Which of 8 crystals of four elements has a minimum direct gap of 2.051 eV, within 0.100 eV? Each candidate is calculated in turn. The calculations use HSE06 in VASP 6.6.1. Before these calculations, the structures had been relaxed with PBEsol. For all candidates, the mean atomic mass is known in advance. The values follow.

```
candidate           mean atomic mass (u)
Ca3ZrTi2O9 (P-3m1)                 30.08
Mg2ZrTiO6 (Fm-3m)                  28.37
Mg4SiSnO8 (P3m1)                   26.57
MgZnSeS (R3m)                      50.18
Mg3ZnSi2O8 (R-3m)                  23.03
MgZn3CdSe5 (R3m)                   72.77
AlGa4As4P (I-4m2)                  63.65
ScAl2InO6 (Cm)                     30.97
```

Earlier results cover crystals of four elements. In them, a smaller minimum direct gap usually accompanies a higher mean atomic mass. That trend guides which candidate comes next.

1. The opening candidate is Ca3ZrTi2O9, with a result of 4.034 eV.
2. The result is above the target. So a crystal with a higher mean atomic mass comes next: MgZnSeS, at 50.18 u. It yields 2.014 eV.

This is the crystal sought. The search is complete.